**Tuning the volume per atom of Sr2ZrTiO6 (Fm-3m) through the strain along [111] under uniaxial stress**

Which strain along [111] under uniaxial stress puts the volume per atom of Sr2ZrTiO6 (Fm-3m) at 13.522 Å³, allowing 0.009 Å³ either way? Runs with PET-OMat-S in UPET 0.3.1 provide the answer. Runs were possible at a fixed set of values, namely 0, +1, +2 and +3 %.

The search begins at 0 %, which gives 13.347 Å³. The result is too low. Basic physics says that stretching a crystal usually gives it more volume. This makes +2 % the sensible next setting. It returns 13.463 Å³. A linear estimate from the last two runs puts the target near +3.0 %. We run at +3 %, the nearest setting. The result is 13.520 Å³. That counts as a match for 13.522 Å³. The search stops after three runs.